The aim was to find which of 13 crystals of space group R3c that contain selenium had a band gap of 1.04 eV, within 0.07 eV. The band gap was calculated for one candidate at a time with PBE in VASP.

The volume per atom of each candidate was known from earlier calculations and is listed below.

```
candidate  volume per atom (Å³)
LaAlSe3                    32.2
Ag3BiSe3                   25.7
AgSe3N                     21.9
AlBiSe3                    25.8
YAlSe3                     24.7
LiNbSe3                    22.5
AlInSe3                    23.6
MnGeSe3                    21.7
ZnSiSe3                    21.0
AlGaSe3                    21.7
GaInSe3                    24.5
K3SbSe4                    34.2
LaGaSe3                    32.5
```

For crystals of space group R3c that contain selenium, earlier results indicated that the band gap was mostly larger when the volume per atom was larger. Candidates were picked on that basis. The first calculation, for LaGaSe3, returned 1.79 eV. The result lay above the target. The next candidate, Ag3BiSe3, had a smaller volume per atom (25.7 Å³) and gave 0.63 eV. The result lay below the target. The next candidate, AlBiSe3, had a larger volume per atom (25.8 Å³) and gave 1.00 eV. With this result inside the tolerance, the crystal was identified and no further candidates were examined. The search used three runs.